We sought which of 10 crystals of space group Pm that contain arsenic has a shear modulus of 26.9 GPa, within 0.5 GPa, calculating the shear modulus one candidate at a time with PET-OMat-S in UPET. The following table collects the mean nearest-neighbour distances of the candidates, which are known from earlier calculations.

```
candidate	mean nearest-neighbour distance (Å)
Al2GaInSb3As	2.6183
Ga4SbAs2N	2.2660
Al2Ga5In3As10	2.5147
Ga2In2As3N	2.3300
Ga6In6Sb2AsP9	2.4773
Cs3K9In2As6	3.1489
GaIn3Sb2AsP	2.6000
Al2Ga5InAs8	2.4953
AlIn5SbAs4P	2.6154
AlGa2InAsP3	2.4174
```

For crystals of space group Pm that contain arsenic, earlier results indicate that the shear modulus is mostly lower where the mean nearest-neighbour distance is larger. We use this to guide the choice.

1. The first candidate is Ga2In2As3N, with a calculated shear modulus of 31.5 GPa.
2. The value lies above the target, and the next candidate, AlGa2InAsP3, has a larger mean nearest-neighbour distance of 2.4174 Å. It yields 39.0 GPa.
3. The result for AlGa2InAsP3 runs counter to the rule of thumb and lies further from the target, so the mean nearest-neighbour distance does not settle the matter by itself. As the result is too high, Al2GaInSb3As was taken next because of its larger mean nearest-neighbour distance, 2.6183 Å, and it gives 26.6 GPa.

This matches the target of 26.9 GPa within the tolerance, so this crystal is the one in question.